To answer at which pressure the lattice parameter a of HgSnTeSe (Ima2) reaches 7.236 Å within 0.010 Å, runs with PBE in CP2K are carried out. Only the settings 0, 1.5, 3 and 6 GPa were available for the runs.

Starting at 3 GPa, the calculation gives 7.186 Å. It is known that pressure usually shortens the lattice parameters. With the present value too low, the next run therefore uses 0 GPa, which yields 7.276 Å. Drawing a straight line through the last two results puts the target at about 1.3 GPa, so the next run is at 1.5 GPa, the nearest setting available. It gives 7.238 Å. With this value inside the tolerance, the search is complete after three runs.